Among 10 crystals of space group R-3m, one with a density of 7.774 g/cm³ (tolerance 0.200 g/cm³) is sought. Each candidate is calculated separately, PBEsol in VASP.

Already available for all candidates is the mean atomic mass:

```
candidate,mean atomic mass (u)
BaSnTe2,127.8
TiWSi2,72.0
Ag4AsH,84.6
LaMg2Co9,59.8
Ti5C2N3,30.5
Na2Li2SeO,25.8
RbLaSe2,95.6
ScZn2Al3O8,27.5
Hf2Ta3N5,97.0
KPd2O3,50.0
```

In earlier results for crystals of space group R-3m, mean atomic mass and density mostly rise together: a higher mean atomic mass goes with a higher density. The next candidate is chosen on that basis. The first candidate is ScZn2Al3O8. Its density comes out as 4.540 g/cm³. To bring the value up, LaMg2Co9 is chosen for its higher mean atomic mass (59.8 u). Result: 7.510 g/cm³. A linear estimate puts the target at a mean atomic mass of about 62.7 u. TiWSi2 comes nearest with 72.0 u and yields 7.642 g/cm³. This crystal is the one that was looked for, and the search ends.